The aim is to find, among 14 crystals of two elements, a crystal with a maximum lasting d-shell moment of 0.081 μB, accepted within 0.020 μB. Each candidate is calculated separately with PBEsol+DMFT, using w2dynamics 1.1.5 on the bands of Quantum ESPRESSO 7.5. The calculations start from structures that were relaxed earlier with r2SCAN. The DMFT results are for the paramagnetic state at 600 K. Before the search begins, the maximum instantaneous d-shell moment of each candidate is taken from earlier calculations and listed in the table that follows.

| candidate | structure | max. instantaneous moment of a d shell (μB) |
|---|---|---|
| NbAl | Cmmm | 1.720 |
| TiO2 | Fd-3m | 1.192 |
| CrB | Cmcm | 1.873 |
| VW | Fd-3m | 1.851 |
| Pt2Mo | I4/mmm | 1.825 |
| MoN2 | P-6m2 | 1.664 |
| NbS | rock salt | 1.773 |
| Ga2Ru | Fddd | 1.461 |
| Pd4Mo | I4/m | 1.900 |
| Mn2C | I4/mcm | 2.263 |
| TiCu7 | P-6m2 | 1.721 |
| RuPb2 | P4/mmm | 1.500 |
| Mo2N | P-31m | 1.758 |
| Nb2S5 | C2/c | 1.636 |

Previous results for crystals of two elements point to a common trend, in which candidates with a larger maximum instantaneous d-shell moment mostly have a larger maximum lasting d-shell moment. This trend is used to pick the next candidate.

The first candidate is MoN2, with a calculated maximum lasting d-shell moment of 0.031 μB.

Since the value is too low, a candidate with a larger maximum instantaneous d-shell moment is chosen next. This is NbAl, whose maximum instantaneous d-shell moment is 1.720 μB, and its result is 0.057 μB.

Because the value is too low, the search turns to Mo2N, which has a larger maximum instantaneous d-shell moment (1.758 μB). The calculation gives 0.086 μB.

This crystal is the one that was looked for, so the search ends here.